The aim here is to find the biaxial strain in the (001) plane at which CsPbCl3 (cubic perovskite) attains a maximum zone-centre phonon frequency without LO shift of 197.72 cm⁻¹, to within 3.00 cm⁻¹. The maximum zone-centre phonon frequency without LO shift is computed with PBEsol in CP2K. It should be kept in mind that the calculations were restricted to -3, -2, -1 and 0 %.

A first calculation at -1 % gives a value of 161.57 cm⁻¹. That falls short of the target. To learn which way the value moves, a second run is made at -2 %, yielding 179.12 cm⁻¹. A straight line through the last two runs reaches the target at about -3.1 %. The nearest available setting is -3 %, which gives 196.73 cm⁻¹. With the result now inside the tolerance, the search ends. It required three runs in all.